Our aim is to tune the share of Co replaced by Zn until the net spin moment per atom of CoBr2 (single layer) equals 1.026 μB within 0.040 μB, with every step computed using PBEsol in GPAW 26.7.0. The calculations, however, can only be carried out at 0, 25, 50 and 75 %, and at no other settings.

A first calculation at 50 % returns 0.500 μB. This is too low, and a single run does not tell us which way to move, so a second run is made at 75 %. It gives 0.250 μB. The direction proved wrong, so we go to the other side, to 0 %, where the result is 1.000 μB. That is within the tolerance around the target of 1.026 μB, which brings the search to an end.